Pressure as a control on the mean nearest-neighbour distance of LiLaHfTiO6 (F-43m)

We sought the pressure at which the mean nearest-neighbour distance of LiLaHfTiO6 (F-43m) reached 2.081 Å to within 0.002 Å, using PET-MAD-S 1.6 calculations in UPET. The available runs covered 0, 2.5, 5 and 10 GPa and no other settings.

We started at 0 GPa, which gave 2.116 Å. Because pressure usually brings the atoms closer together, and the value so far was too high, we moved to 2.5 GPa. It gave 2.106 Å. Following a straight line through the previous two runs to about 8.7 GPa, we ran at the nearest setting, 10 GPa, and obtained 2.081 Å. This met the target of 2.081 Å within the tolerance after three runs in total.

The runs described above are summarised below in chronological order.

| pressure (GPa) | mean nearest-neighbour distance (Å) |
|---|---|
| 0 | 2.116 |
| 2.5 | 2.106 |
| 10 | 2.081 |